Goal of this workflow: a density of 6.339 g/cm³ (within 0.040 g/cm³) for VTl3Se4 (I-43m), reached by adjusting the share of Se replaced by S. Each run is a MACE-MPA-0 calculation in MACE 0.3.16. Only the following settings are available for runs: 0, 25, 50 and 75 %.

Running at 50 % first, we obtain 6.453 g/cm³. That is too high, and one run does not tell us which way to go, so we try 0 % next. It gives 6.855 g/cm³. Going by a straight line through the two latest results, the target should be at roughly 64 %. So we take 75 %, the nearest available, and obtain 6.239 g/cm³. No available setting meets the target. Neighbouring settings 50 % and 75 % bracket 6.339 g/cm³, yet both results fall outside the tolerance. Of the two, 75 % comes closest at 6.239 g/cm³, and linear interpolation puts the target near 63 %.